Sought among 12 crystals of three elements: a minimum direct gap of 0.7 eV, within 0.1 eV. Candidates are calculated one at a time with LDA (VWN) in FLEUR. Crystal structures relaxed with PBEsol before these calculations. Each candidate with its mean atomic mass, known beforehand:

```
candidate  structure  mean atomic mass (u)
AlInO3           R32                  38.0
KMgBi         P4/nmm                  90.8
YAlO3         I4/mcm                  32.8
Zn3Se2S         P3m1                  64.4
Zr3Hf3N8        R-3m                  65.8
Li2AuCl3       P-3m1                  52.9
Zr3Si3N8        R-3m                  33.6
HfSiC2           R3m                  57.6
Si3GeO8         C2/m                  23.7
Zn2SeS            Cm                  60.4
Al2GaN3        I-4m2                  27.6
Hf3GeO8          R-3                  61.3
```

Earlier results for crystals of three elements show that a higher mean atomic mass mostly goes with a smaller minimum direct gap. This guides the choice of candidates. The first candidate, Zn2SeS, gives 1.4 eV. The result is too high, which points to a higher mean atomic mass. The next candidate is therefore Zr3Hf3N8, with a mean atomic mass of 65.8 u, and it gives 0.7 eV. Match found after two runs: this crystal meets 0.7 eV within tolerance.